Which of 13 crystals of space group P6_3/mmc that contain silicon reaches a shear modulus of 62.01 GPa, within 4.00 GPa? We compute candidates one by one using PBEsol in VASP.

Earlier calculations give the mean nearest-neighbour distance for each candidate, listed in the table below.

| candidate | mean nearest-neighbour distance (Å) |
|---|---|
| ZrBeSi | 2.36 |
| TiBeSi | 2.29 |
| Nb2SiAs | 2.53 |
| SiSb | 2.71 |
| LiLaSi | 2.81 |
| Nb2SiS | 2.52 |
| HfBeSi | 2.34 |
| LaZnSi | 2.69 |
| HfTiSi | 2.66 |
| SiSn | 2.47 |
| TaBeSi | 2.30 |
| MgHfSi | 2.70 |
| SiGe | 2.37 |

For crystals of space group P6_3/mmc that contain silicon, earlier results link a larger mean nearest-neighbour distance to a lower shear modulus in most cases. That guides which candidate comes next.

MgHfSi goes first, with a shear modulus of 56.28 GPa. We need a higher value and turn to HfTiSi, with a smaller mean nearest-neighbour distance of 2.66 Å. It returns 85.65 GPa. Linear estimate: a mean nearest-neighbour distance of about 2.69 Å. Nearest remaining candidate: LaZnSi (2.69 Å). Result: 61.35 GPa. This crystal fits 62.01 GPa, so the search closes after three runs.